Target Young's modulus in crystals of space group Amm2

Goal: a Young's modulus of 326 GPa, within 10 GPa, among 10 crystals of space group Amm2. Method PET-OMAD-S, program UPET, one crystal per run.

Candidates with their mean nearest-neighbour distance, as calculated before:

```
candidate,mean nearest-neighbour distance (Å)
AlIn3Sb2P2,2.559
TiNbSi4,2.498
Nb3B2C,1.963
Mo3B2C,1.883
Ti3Ta3Si4,2.495
Zr2GaSb,2.735
Y2GaSn2As,2.928
Y2GaSn2Sb,2.989
Y2GaSn2Bi,3.009
Zr2TiTaSi8,2.529
```

Guide for the search: in earlier results for crystals of space group Amm2, Young's modulus mostly falls as mean nearest-neighbour distance rises, a larger mean nearest-neighbour distance going with a lower Young's modulus.

First candidate: AlIn3Sb2P2. Young's modulus: 63 GPa.

Below target, so smaller mean nearest-neighbour distance next: Mo3B2C, mean nearest-neighbour distance 1.883 Å, gives 331 GPa.

Mo3B2C: 331 GPa. Meets 326 GPa. Done after two runs.